The aim is a lattice parameter a of 4.10 Å for CsAu (CsCl type), with a tolerance of 0.01 Å. The required share of Cs replaced by Rb is located by a series of r2SCAN calculations in VASP. The settings considered here are restricted to 0, 25, 50, 75 and 100 %.

An initial run is made at 75 % and results in 4.15 Å. This value is too high, and a single run does not show in which direction to proceed, so a second run is made at 25 %. It gives 4.24 Å. Since the value departed from the target, the direction is reversed and 100 % is examined, giving 4.10 Å. The target is thus reached within the tolerance, and the search was completed after three runs.

The following table gathers every run reported here, in order of execution.

| share replaced (%) | a (Å) |
|---|---|
| 75 | 4.15 |
| 25 | 4.24 |
| 100 | 4.10 |